For 15 crystals of space group Imm2, the mean nearest-neighbour distance is calculated successively with SevenNet-l3i5+D3(BJ) in SevenNet 0.13.0 until one is found with a value of 2.5985 Å, within 0.0200 Å.

The following table lists the candidates together with their mean atomic mass, which is already known.

```json
[
  {"candidate": "Al2GaP3", "mean atomic mass (u)": 36.1},
  {"candidate": "Sc2CO5", "mean atomic mass (u)": 22.7},
  {"candidate": "AlIn2SbAs2", "mean atomic mass (u)": 88.0},
  {"candidate": "Zn2CdO3", "mean atomic mass (u)": 48.5},
  {"candidate": "TaNbP2", "mean atomic mass (u)": 84.0},
  {"candidate": "YScInN3", "mean atomic mass (u)": 48.5},
  {"candidate": "BaTi2PbO6", "mean atomic mass (u)": 53.6},
  {"candidate": "Al2GaBi3", "mean atomic mass (u)": 125.1},
  {"candidate": "SrCaHf2O6", "mean atomic mass (u)": 58.1},
  {"candidate": "YSc3AlN5", "mean atomic mass (u)": 32.1},
  {"candidate": "SrCaSn2O6", "mean atomic mass (u)": 46.1},
  {"candidate": "Al2GaSb3", "mean atomic mass (u)": 81.5},
  {"candidate": "Ga5SbAs2P2", "mean atomic mass (u)": 68.2},
  {"candidate": "Al2GaAs3", "mean atomic mass (u)": 58.1},
  {"candidate": "BaCaTi2O6", "mean atomic mass (u)": 36.9}
]
```

Among crystals of space group Imm2, previous calculations indicate that a higher mean atomic mass generally accompanies a larger mean nearest-neighbour distance. The search is directed accordingly. Starting with BaCaTi2O6, the calculated mean nearest-neighbour distance amounts to 2.0517 Å. Since the value falls short of the target, the search turns to a crystal with a higher mean atomic mass, namely AlIn2SbAs2 (88.0 u). The result is 2.6042 Å. This crystal is therefore the one sought, and the search concludes.